Calculations with r2SCAN+rVV10 in the unnamed code are made for one candidate at a time to find which of 11 crystals that contain tin has a band gap of 2.208 eV to within 0.100 eV. Structures used here come from an earlier relaxation with PBE. The mean atomic mass is already known for all candidates and is listed as follows.

```
candidate	structure	mean atomic mass (u)
ZrSnPb2O6	I4mm	72
NbSn2	Fddd	110
SrCaSn2O6	Pmm2	46
AuSn8Sb	C222	127
NiSnBi2O6	Cm	69
CuAg5Sn2	Pmm2	105
MgSnBi2O6	Cm	66
CuPd5Sn2	Pmm2	104
Ca2TiSnO6	P4/mmm	34
TiSnPb2O6	P4/mmm	68
AlAg6Sn	Pmm2	99
```

For crystals that contain tin, earlier results link a higher mean atomic mass to a mostly smaller band gap. The next candidate is chosen on that basis.

Starting with CuAg5Sn2, the calculated band gap is 0.000 eV.

This is too low, so a crystal with a lower mean atomic mass is next: SrCaSn2O6, with 46 u. It gives 1.755 eV.

Too low. Moving to a lower mean atomic mass, Ca2TiSnO6 (34 u) is calculated and yields 2.203 eV.

This crystal meets the target, and no further candidates need to be checked.